Which pressure gives LiCl (rock salt) a bulk modulus of 66.25 GPa, to within 2.00 GPa? This is determined by calculations with PBEsol in VASP 6.6.1. Only the settings 0, 2.5, 5 and 7.5 GPa are available for runs.

Starting at 0 GPa gives 35.41 GPa. Too low at the extreme setting, so the next run moves inward. At 2.5 GPa the result is 45.87 GPa. A linear estimate from the last two runs puts the target near 7.4 GPa. The next run is at 7.5 GPa, the closest setting available, and gives 65.79 GPa. That meets the target of 66.25 GPa. Search complete.

For reference, the runs described so far, in the order they were made:

| pressure (GPa) | bulk modulus (GPa) |
|---|---|
| 0 | 35.41 |
| 2.5 | 45.87 |
| 7.5 | 65.79 |